Finding the biaxial strain in the (0001) plane that gives NaCoO2 (R-3m) the right lattice thermal conductivity at 300 K

This search looks for the biaxial strain in the (0001) plane that brings the lattice thermal conductivity at 300 K of NaCoO2 (R-3m) to 47.40 W/(m K), to within 0.70 W/(m K), using PET-MAD-S 1.6+D3(BJ) in UPET. Runs are available at -2, -1, 0, +1 and +2 % and at no other settings.

A first calculation at 0 % yields 44.29 W/(m K). Too low, then. With just one result there is no telling which way to turn, so the search tries -1 % next and obtains 47.75 W/(m K). That falls inside the tolerance, which brings the search to a close.